Finding the right biaxial strain in the (0001) plane for the volume per atom of NbMo2 (CdI2 type)

Our aim was to tune the biaxial strain in the (0001) plane until the volume per atom of NbMo2 (CdI2 type) came within 0.040 Å³ of 16.433 Å³. All runs were done in VASP with r2SCAN. Only the settings 0, +1.2, +2.4 and +3.6 % were possible for the runs.

The run at +3.6 % comes out at 16.898 Å³. Since stretching a crystal usually gives it more volume and our value was too high, it made sense to try +2.4 % next. That run gave 16.694 Å³. From a straight line through the last two runs we expect the target at about +0.9 %. The nearest setting is +1.2 %, giving 16.513 Å³. The last step went the right way but not far enough, so we went on to 0 %. It gives 16.333 Å³. The target of 16.433 Å³ lies between the results for 0 % and +1.2 %, which are neighbouring settings, but neither result is within the tolerance. The closest one is +1.2 % with 16.513 Å³. A straight line between the two results would reach the target at about +0.7 %.